**Which of the films that contain indium has the wanted ionisation energy?**

The task is to find, among 10 films that contain indium, a crystal whose ionisation energy is 7.3 eV. A deviation of 0.1 eV is allowed. The calculations use rSCAN in VASP 6.6.1, one crystal after another. Before these calculations, the structures had been relaxed with PBEsol.

We already know the band gap of every candidate from earlier calculations. The values are as follows.

```
candidate            crystal structure                    film  band gap (eV)
In2CS(11-20)                      P3m1                   7.6 Å           0.72
Sc2Ga5In3N10(11-20)                  –  8 Å, Sc at the surface           1.71
Sc2AlIn3N6(010)                      –  10 Å, N at the surface           0.64
Ga5In3Bi2N10(11-20)                  –  8 Å, Bi at the surface           1.75
AlInP2(11-20)                     P3m1                   8.0 Å           2.04
CsInTe3(010)                    P2_1/c                  19.9 Å           1.38
Ba3In2O6(101)                   I4/mmm                  12.3 Å           1.39
Ga3In2P5(11-20)                    R3m                   7.9 Å           1.54
In2S3(0001)                       R-3c                   8.8 Å           2.19
Al2Ga5In3N10(11-20)                  –  8 Å, Al at the surface           1.36
```

What do earlier results tell us? For films that contain indium, the ionisation energy is mostly higher when the band gap is larger. We pick candidates with this in mind.

First we calculate AlInP2(11-20). This gives 5.9 eV. The value is below the target. The next candidate should have a larger band gap. We take In2S3(0001), whose band gap is 2.19 eV. The result is 7.3 eV. This matches the target of 7.3 eV, so this crystal is the answer.